# Finding the share of Br replaced by Cl that gives Sr2IBr3 (P-6m2) the density we want

The question here is simple: which share of Br replaced by Cl gives Sr2IBr3 (P-6m2) a density of 2.61 g/cm³, to within 0.02 g/cm³? We answer it step by step with r2SCAN calculations in GPAW. Runs are possible at 0, 33.3, 66.7 and 100 %, and at no other settings in between or beyond these.

A first run at 66.7 % returns 2.84 g/cm³. Too high, then. One run alone does not show the direction, so we also run at 0 %, which gives 3.05 g/cm³. We moved in the wrong direction. Going to the other side, at 100 %, gives 2.62 g/cm³. That meets the target: at 100 % the value is 2.62 g/cm³.